The aim here is to find the biaxial strain in the (0001) plane at which Te (P3_121) has a volume per atom of 32.44 Å³, give or take 0.06 Å³, using calculations with PET-OMat-S+D3(BJ) in UPET. Only certain settings are open to the calculations here, namely -3, -1.5, 0, +1.5 and +3 %.

At −3 %, the starting point, the result is 32.10 Å³. Because stretching a crystal usually gives it more volume, a value that is too low points towards 0 %. Running that setting yields 32.75 Å³. Drawing a straight line through the two most recent results puts the target near −1.4 %. We run at −1.5 %, the closest setting on offer, and get 32.45 Å³. That is within the tolerance, so the search stops here.